Adjusting the share of O replaced by Se to obtain a chosen lattice parameter c for LuVO4 (I4_1/a)

This part of the report searches for the share of O replaced by Se that gives LuVO4 (I4_1/a) a lattice parameter c of 11.0867 Å, within 0.0300 Å, based on calculations with r2SCAN+D3(BJ) in the unnamed code. Only the settings 0, 3.12, 6.25 and 12.5 % were available for the runs.

At 0 %, the first calculation gives 10.9463 Å. A value below the target was obtained in the first run, which used a setting at one end of the range. The search is therefore continued on the one remaining side, with 3.12 %. The result is 11.0873 Å. Since this result lies within the tolerance, the search was complete after two runs. From interpolation between the runs, the setting that gives exactly 11.0867 Å is about 3.11 %.